A target Debye temperature among crystals that contain yttrium

Among 8 crystals that contain yttrium, which reaches a Debye temperature of 494.1 K to within 10.0 K? Calculations with the unnamed plane-wave code at the r2SCAN+D3(BJ) level, one crystal at a time, decide it. Listed below is the mean atomic mass of each candidate, already known:

\begin{tabular}{lr}
\hline
candidate & mean atomic mass (u) \\
\hline
Y2O3 (P-3m1) & 45.16 \\
YBiS2O (P4/nmm) & 75.60 \\
YSc2GaN4 (I4/mmm) & 38.07 \\
YScAlN3 (P3m1) & 33.81 \\
YScInN3 (P3m1) & 48.45 \\
YSc2AlN4 (I4/mmm) & 32.73 \\
YScGaN3 (P3m1) & 40.93 \\
YSc2InN4 (I4/mmm) & 43.71 \\
\hline
\end{tabular}

The choice is guided by earlier results for crystals that contain yttrium: where the mean atomic mass is higher, the Debye temperature is mostly lower.

The first candidate is YScAlN3, with a Debye temperature of 744.1 K. Since the value is too high, we pick YScInN3 with its higher mean atomic mass (48.45 u) and obtain 602.0 K. Above the target, hence YBiS2O next, whose mean atomic mass of 75.60 u is higher. Result: 280.7 K. After three runs, the search stops without a find. Going by the results and the search rule, the mean atomic mass should be between 48.45 u and 75.60 u, and none of the remaining candidates has a value in that range. The closest was YScInN3, with 602.0 K.